Among 14 crystals of space group Fm-3m, we seek one with a product of resistivity and mean free path of 22.25 ×10⁻¹⁶ Ω m² within 0.70 ×10⁻¹⁶ Ω m². The product of resistivity and mean free path is calculated for one candidate at a time with PBEsol in GPAW 26.7.0. Earlier calculations provide the volume per atom for every candidate, as summarised in the following table.

```
candidate  volume per atom (Å³)
TiZn3                    14.137
KLi3                     31.969
TaW3                     16.075
AlAg3                    16.290
RbNa3                    47.082
Rb3Na                    70.121
SrLi3                    29.552
AlMo3                    15.068
Ta3W                     17.086
NbMo3                    15.752
K3Li                     55.057
AlCu3                    12.064
Sr3Li                    45.542
Nb3Mo                    16.797
```

For crystals of space group Fm-3m, prior data suggest that the volume per atom and the product of resistivity and mean free path rise together: a larger volume per atom mostly coincides with a larger product of resistivity and mean free path. This relation is used to guide the search.

1. The initial candidate, K3Li, returns a product of resistivity and mean free path of 23.54 ×10⁻¹⁶ Ω m².
2. The result being too high, the search proceeds to RbNa3, whose volume per atom of 47.082 Å³ is smaller. It returns 21.80 ×10⁻¹⁶ Ω m².

This crystal is therefore the one sought, and the search ends after two runs.